Target for this search: a density of 15.7 g/cm³, within 0.3 g/cm³, among 15 crystals that contain niobium. Candidates are calculated in turn with MACE-MPA-0 in MACE 0.3.16. Each candidate comes with a known mean atomic mass, listed here.

\begin{tabular}{lrr}
\hline
candidate & structure & mean atomic mass (u) \\
\hline
Ta2Nb2VC5 & R3m & 65.9 \\
Li2NbOsN6 & R-3 & 38.1 \\
K3TaNb2B2O12 & Amm2 & 34.9 \\
Nb2VCN2 & P-3m1 & 46.1 \\
Na3Ta2NbO9 & P-3m1 & 44.5 \\
NbAu3 & Fm-3m & 171.0 \\
Nb2Te5 & Cmmm & 117.7 \\
Lu2ScNbO7 & Cm & 54.5 \\
Nb2W2Si7Ge & Pm & 68.6 \\
Nb2Co7WMo3 & R3m & 82.3 \\
NbVN2 & Imm2 & 43.0 \\
TaNbN2 & Pmmn & 75.5 \\
NbGeSnC & P3m1 & 74.1 \\
Sc2TaNbO8 & Pnc2 & 41.0 \\
Li2TaNbO6 & Fm-3m & 38.4 \\
\hline
\end{tabular}

Earlier results for crystals that contain niobium show that those with a higher mean atomic mass mostly have a higher density. This guides the choice among the candidates.

A first calculation on Nb2Co7WMo3 yields 10.4 g/cm³. Too low. Next is NbAu3, whose mean atomic mass of 171.0 u is higher, with a result of 15.8 g/cm³. This crystal is the one that was looked for, and the search ends here.